At which biaxial strain in the (001) plane does the volume per atom of Sn2SeS (Pmm2) come to 26.334 Å³, within 0.060 Å³? We answer this with PBE calculations in VASP. The workflow supports runs at -2, -1, 0, +1 and +2 % and at no other settings.

To begin with, we calculate at 0 % and get 26.902 Å³. So far the result is too high. We know that stretching a crystal usually gives it more volume, and that points the search toward −1 %. The run with −1 % gave 26.604 Å³.

Following a straight line through the last two runs, the target falls at about −1.9 %. So the next run is at −2 %, the nearest available setting, giving 26.324 Å³. With that, the result is within the tolerance and the search is done.